## Selecting from crystals of four elements by their densities

Among 17 crystals of four elements, the task is to identify a crystal whose density equals 5.38 g/cm³ within 0.10 g/cm³. Each candidate in turn is calculated with PBE in Quantum ESPRESSO 7.5.

For all candidates the mean atomic mass is available in advance, as shown below.

| candidate | structure | mean atomic mass (u) |
|---|---|---|
| Ba2LaTaO6 | R-3 | 69.05 |
| Y2Sc2GaN5 | I4/mmm | 40.75 |
| ZnAl4CdO8 | F-43m | 29.55 |
| Cu2HgSnS4 | I-4 | 71.83 |
| AlIn5P2N4 | Cm | 59.92 |
| CdSnTeS | P4/mmm | 97.69 |
| MgCdPb2O4 | Pm | 76.89 |
| SrSnB2O6 | R-3 | 32.39 |
| Sr6SnPbO2 | Fm-3m | 88.36 |
| Ga2InAsN2 | I-4m2 | 59.53 |
| HgSbAsO6 | P312 | 54.81 |
| CaMgC2O6 | R-3 | 18.44 |
| V2MnAuO7 | C2 | 42.34 |
| CaCoPdSb2 | I-4m2 | 89.79 |
| Ge6Te3Se2S | C2/m | 84.05 |
| ScGa2BiO6 | R3 | 48.94 |
| Cd4Te2SeS | C2/m | 101.98 |

For crystals of four elements, it is known from earlier results that the mean atomic mass and the density mostly rise together: those with a higher mean atomic mass tend to have a higher density. This served as a guide in choosing.

The first candidate is MgCdPb2O4, and its density comes out as 6.51 g/cm³.

As this is above the target, the next candidate is ScGa2BiO6, whose mean atomic mass of 48.94 u is lower. Its calculation yields 6.88 g/cm³.

The result for ScGa2BiO6 moved away from the target, contrary to the rule of thumb, which shows that the mean atomic mass is not the only factor. The search nevertheless continues. Since the result lies above the target, the next candidate should have a lower mean atomic mass. This is CaMgC2O6, with 18.44 u, and its calculation gives 2.78 g/cm³.

A straight line through the last two results puts the target at a mean atomic mass of about 37.78 u. Of the remaining candidates, Y2Sc2GaN5 comes nearest, with 40.75 u, and it gives 5.33 g/cm³.

Since this lies within the tolerance, the crystal in question is the one sought, and the search stops after four runs.